The aim is to find which of 9 crystals that contain copper has a minimum direct gap of 2.78 eV, within 0.08 eV. The minimum direct gap is calculated with HSE06 in Quantum ESPRESSO 7.5, one candidate at a time. The geometries of the crystals come from an earlier relaxation with r2SCAN.

Each candidate's mean atomic mass, which is already available, is given in the table below.

```
candidate    structure  mean atomic mass (u)
BaSrCu2S2F2       P4mm                  56.8
YCuO2             R-3m                  46.1
Al2CuAgO4        P-6m2                  36.2
KNa2CuO2          I4mm                  30.1
CuCSN           P6_3mc                  30.4
TaCuS3            Pnma                  68.1
BaCu2O2       I4_1/amd                  59.3
AlCuPt2F12         P-1                  44.3
LaCuSO          P4/nmm                  62.6
```

Earlier results for crystals that contain copper show that those with a higher mean atomic mass mostly have a smaller minimum direct gap. This trend guides the choice of the next candidate.

The search starts with YCuO2. Its calculated minimum direct gap is 4.22 eV.

As the result exceeds the target, we turn to a crystal with a higher mean atomic mass, namely TaCuS3 (68.1 u), which yields 1.09 eV.

Joining the last two results with a straight line points to a mean atomic mass of about 56.2 u. Among those still untried, BaSrCu2S2F2 (56.8 u) is nearest, and its result is 2.90 eV.

A straight line through the last two results puts the target at a mean atomic mass of about 57.5 u. Of the crystals left, BaCu2O2 comes nearest (59.3 u), and it gives 2.73 eV.

The result falls within the tolerance, so this crystal is the one sought, found after four runs.